The density of TiMoN (I-4m2) as the strain along [001] under uniaxial stress is varied

At which strain along [001] under uniaxial stress does the density of TiMoN (I-4m2) come to 7.29 g/cm³, within 0.01 g/cm³? We answered this with PET-MAD-S 1.6 calculations in UPET 0.3.1. Only -1, 0, +1 and +2 % are available as settings for the runs.

At +2 %, the result is 7.24 g/cm³.
It is known that stretching a crystal usually lowers its density. The result so far was too low, so the next setting was +1 %. This gave 7.27 g/cm³.
The linear estimate is +0.3 %. The nearest setting we can use is 0 %. It gives 7.30 g/cm³.
This lies within the tolerance, which ends the search after three runs.